### Choosing the pressure that gives HgS (zinc blende) a wanted transverse speed of sound

This search concerns HgS (zinc blende) and its transverse speed of sound. The target is 1.40 km/s, with a tolerance of 0.01 km/s. The setting to vary is the pressure, and the runs use PBEsol in VASP 6.6.1. We can run calculations at the following settings only: 0, 1, 2 and 3 GPa.

The first run is at 2 GPa. It gives 1.34 km/s.

The result is below the target. A single run gives no direction. So a second run follows at 1 GPa, and it gives 1.40 km/s. This value is close enough to 1.40 km/s. The search ends after two runs.